We searched for the pressure that gave Si3GeSnC3 (P3m1) a volume per atom of 13.47 Å³, within 0.05 Å³. The calculations used LDA in VASP 6.6.1. Runs were possible only at 0, 3, 6, 9 and 12 GPa.

The search began at 0 GPa, which gave 13.71 Å³.

We had a value that was too high. The physics was clear: pressure lowers the volume per atom. So 6 GPa came next. Its result was 13.20 Å³.

Fitting a straight line to the last two points gave about 2.8 GPa. At 3 GPa, the nearest available setting, the value was 13.44 Å³.

The target was 13.47 Å³, and this result fell within the tolerance. The search ended.